The elastic constant C33 of crystals that contain titanium and a search for a chosen value

The question here was which of the 10 crystals that contain titanium reaches an elastic constant C33 of 360.08 GPa to within 9.00 GPa. I used PET-OMat-S in UPET and calculated the candidates one after the other. The table below lists the formation energy of each candidate, taken from earlier calculations.

```
candidate  structure  formation energy (eV/atom)
Ti2SnP      P6_3/mmc                      −0.819
Ti5VC4         P-3m1                      −0.669
TiNbN           P3m1                      −1.109
TiTaNbN3        P3m1                      −1.220
Ti3Ta5C4        P3m1                      −0.551
TiB         I4_1/amd                      −0.807
Ti2CuRu         P4mm                      −0.201
SrTiBePb2     P4/nmm                      −0.017
TiWC2           P3m1                       0.042
ZrTi5N6        P-3m1                      −1.761
```

Earlier results for crystals that contain titanium show that those with a higher formation energy mostly have a lower elastic constant C33. I used this to guide my choice. I started with SrTiBePb2, which gave 86.54 GPa. Because the result was too low, I looked for a lower formation energy and chose TiTaNbN3 at −1.220 eV/atom. I got 381.54 GPa. From a linear estimate based on the last two results, the target should lie near a formation energy of −1.132 eV/atom. The closest remaining candidate was TiNbN, at −1.109 eV/atom, which gave 361.10 GPa. This crystal matches the target of 360.08 GPa within the tolerance, which ended my search.